The aim is to find the number of layers at which the minimum direct gap of ZrS2 (CdI2 type) reaches 1.65 eV, to within 0.01 eV. The minimum direct gap is calculated with PBE+D3(BJ) in VASP. Calculations are available only at the following settings: 1, 2, 3 and 5 layers.

The search begins at 3 layers, which gives 1.63 eV. This is too low, and one run does not show which way to move, so a second run is made at 5 layers. It gives 1.53 eV. That moved away from the target, so the search turns to 1 layer, on the opposite side, which gives 1.68 eV. With the target bracketed by 1 layer and 3 layers, the next setting is 2 layers, which lies between them. The value there is 1.65 eV. With 1.65 eV at 2 layers, the target is reached.

All of the runs mentioned so far are collected below, in the sequence in which they were made.

\begin{tabular}{lr}
\hline
layers & minimum direct gap (eV) \\
\hline
3 & 1.63 \\
5 & 1.53 \\
1 & 1.68 \\
2 & 1.65 \\
\hline
\end{tabular}